### Required pressure for a given volume per atom of Ba2CuTe3 (P-6)

I need the pressure at which Ba2CuTe3 (P-6) has a volume per atom of 35.26 Å³, with a tolerance of 0.60 Å³. To find it I ran PBE calculations in SIESTA at several settings. My runs are limited to 0, 2, 6 and 8 GPa.

Starting point: 0 GPa, with a result of 47.97 Å³. Status: the value is too high. From physics, pressure lowers the volume per atom. I therefore ran 2 GPa next, which returned 44.31 Å³. Closer, but still short of the target. Going further, to 6 GPa, gives 36.57 Å³.

The direction was right, but the step was too short. The next run is at 8 GPa, with 35.18 Å³. This is close enough to the target of 35.26 Å³, and the search ends after four runs. Exactly 35.26 Å³ would need about 7.88 GPa, interpolated between the runs.